Reaching a target density of states near the Fermi level in YAuPb (half-Heusler) by varying the thickness of a film with (110) faces

To find the thickness of a film with (110) faces at which YAuPb (half-Heusler) has a density of states near the Fermi level of 0.477 states/eV per atom, within 0.010 states/eV per atom, a series of PBE calculations was run in CP2K. Only the settings 7.1, 9.5, 11.9 and 14.3 Å were available for the runs.

Starting from 14.3 Å, the first result is 0.388 states/eV per atom. The opening run sat at one end of the available settings, and the value it produced was too low. The remaining candidates all lie on one side, so 9.5 Å comes next. Its result is 0.481 states/eV per atom. This meets the target of 0.477 states/eV per atom within the tolerance, so the search stops after two runs.